This part of the work searches over biaxial strain in the (110) plane for SiC (zinc blende) until its mean nearest-neighbour distance matches 1.8982 Å to within 0.0020 Å, using Vashishta calculations in LAMMPS. The available settings are -3, -1.5, 0, +1.5 and +3 %, and nothing in between can be run.

The first run, at 0 %, gives 1.8872 Å.

Our current value is too low, and stretching a crystal usually moves its atoms apart. That tells us which side to search, so the next setting was +1.5 %, giving 1.8928 Å.

From the last two points, a straight line hits the target at roughly +2.9 %. The closest setting on offer is +3 %, with a result of 1.8987 Å.

That is within the tolerance, so the search ends here after three runs.

For reference, the full set of runs follows in the order they were carried out.

```
strain (%)  mean nearest-neighbour distance (Å)
0                                        1.8872
1.5                                      1.8928
3                                        1.8987
```